Which of 10 crystals that contain barium has a volume per atom of 12.4 Å³, within 0.4 Å³? The volume per atom is calculated one candidate at a time with MACE-MPA-0 in MACE 0.3.16. For each candidate, the mean atomic mass is known in advance. The values are:

```json
[
  {"candidate": "Ba2NbAlO6 (Fm-3m)", "mean atomic mass (u)": 49},
  {"candidate": "Ba2LaSbO6 (R-3)", "mean atomic mass (u)": 63},
  {"candidate": "BaNaCuO2 (C2/c)", "mean atomic mass (u)": 51},
  {"candidate": "BaSrO2 (P-3m1)", "mean atomic mass (u)": 64},
  {"candidate": "BaSrZrSnO6 (Pmmm)", "mean atomic mass (u)": 53},
  {"candidate": "Ba2RuBiO6 (Fm-3m)", "mean atomic mass (u)": 68},
  {"candidate": "Ba2Hf2S5O (I4/mmm)", "mean atomic mass (u)": 81},
  {"candidate": "Ba3Ge2B6O16 (P-1)", "mean atomic mass (u)": 33},
  {"candidate": "Ba3LaBi2 (Immm)", "mean atomic mass (u)": 161},
  {"candidate": "Ba2ZrSnO6 (Fm-3m)", "mean atomic mass (u)": 58}
]
```

The choice is guided by earlier results for crystals that contain barium. In these, the volume per atom is mostly larger where the mean atomic mass is higher. BaSrZrSnO6 is calculated first. The volume per atom is 14.7 Å³. Too high. Next is BaNaCuO2, whose mean atomic mass is lower at 51 u. The result is 17.9 Å³. BaNaCuO2 did not follow the expected trend. Its result moved away from the target, so the mean atomic mass does not explain everything. The search continues. To bring the value down, a crystal with a lower mean atomic mass is chosen. This is Ba3Ge2B6O16 (33 u), which gives 12.4 Å³. This is the crystal sought. The search ends after three runs.